To find the crystal among 10 crystals of space group Pm whose transverse speed of sound is 2.26 km/s, within 0.04 km/s, the candidates were calculated one by one with MACE at the MACE-MPA-0 level. The table below gives the mean nearest-neighbour distance for each candidate, taken from earlier calculations.

```
candidate    mean nearest-neighbour distance (Å)
Pt4SiGe3                                    2.48
TaNbN2                                      2.07
VNi3Si4                                     2.34
SiGe3Sn2N8                                  1.85
MnCo4W3P4                                   2.26
Co3NiSiGe                                   2.34
PdIr3SiGe3                                  2.46
Nb7NiSi8                                    2.46
Pt3IrSi2Ge2                                 2.47
Sc4AlIn3N8                                  2.23
```

The choice of candidates was guided by earlier results for crystals of space group Pm, which show that those with a larger mean nearest-neighbour distance mostly have a lower transverse speed of sound. Starting with PdIr3SiGe3, the transverse speed of sound comes out as 2.35 km/s. Since the result is too high, I chose a crystal with a larger mean nearest-neighbour distance next, namely Pt4SiGe3 (2.48 Å), and it gives 1.92 km/s. As this is too low, a crystal with a smaller mean nearest-neighbour distance was needed, so Pt3IrSi2Ge2 (mean nearest-neighbour distance of 2.47 Å) came next and gave 2.23 km/s. That is within the tolerance, which identifies this crystal as the one being searched for.